# Adjusting the strain along [0001] under uniaxial stress to obtain the required mean nearest-neighbour distance in Al3GaO6 (R-3)

This section determines, by CHGNet 0.3.0 calculations in the chgnet package, the strain along [0001] under uniaxial stress that brings the mean nearest-neighbour distance of Al3GaO6 (R-3) to 1.8820 Å with a tolerance of 0.0007 Å. The set of permitted settings is limited to -3, -1.5, 0, +1.5 and +3 %, and any run must use one of these.

At 0 %, the starting point, the result is 1.8788 Å. The value so far is too low. Since stretching a crystal usually moves its atoms apart, the next setting lies on the side this indicates, and +1.5 % gives 1.8824 Å.

The target is reached to within tolerance, and the search ends. Interpolation between the results puts the setting for exactly 1.8820 Å at approximately +1.33 %.